## Finding the pressure that sets the density of AlGaSe3 (C2/m)

The target is a density of 5.01 g/cm³ for AlGaSe3 (C2/m), with a tolerance of 0.01 g/cm³. The pressure is varied, and each setting is calculated with PET-MAD-S 1.6 in UPET 0.3.1. Only the values 0, 0.5, 1 and 2 GPa can be sampled in the calculations.

A first run at 0 GPa yields 4.94 g/cm³. The last value was too low. It is known that pressure raises the density. This points to 0.5 GPa as the next setting. The run gave 4.97 g/cm³. A straight line through the last two runs reaches the target at about 1.17 GPa. The nearest available setting is 1 GPa, which gives 5.01 g/cm³. The value is within the tolerance. No further runs are needed. The search took three runs.